This search looked among 11 crystals that contain titanium for one with a formation energy of −2.94 eV/atom, within 0.10 eV/atom, calculating one candidate after another with r2SCAN in VASP 6.6.1.

Values of the mean nearest-neighbour distance from earlier calculations are given below for all candidates.

| candidate | mean nearest-neighbour distance (Å) |
|---|---|
| Sr2TiPbO6 (Amm2) | 2.076 |
| BaTiSe3 (Amm2) | 2.624 |
| Hf3TiMo8 (P-4m2) | 2.799 |
| LaTiSO2 (P4/mmm) | 2.238 |
| TiMo7 (P2/m) | 2.715 |
| HfTi5C3N3 (Cm) | 2.124 |
| ZrHfTi2N2 (Amm2) | 2.144 |
| LiTiO2 (I4_1/amd) | 2.023 |
| TiCr2Ga5 (I4/mmm) | 2.644 |
| Ti4NbC2N3 (R3m) | 2.139 |
| TiTaNbAl5 (P4/mmm) | 2.790 |

Earlier results for crystals that contain titanium showed that those with a larger mean nearest-neighbour distance mostly had a higher formation energy. This guided the choice of candidates.

1. First, ZrHfTi2N2 was calculated: −1.43 eV/atom.
2. This was too high, so a crystal with a smaller mean nearest-neighbour distance came next: LiTiO2, whose mean nearest-neighbour distance was 2.023 Å. It gave −2.92 eV/atom.

Its result matched −2.94 eV/atom within the tolerance, which made it the crystal looked for.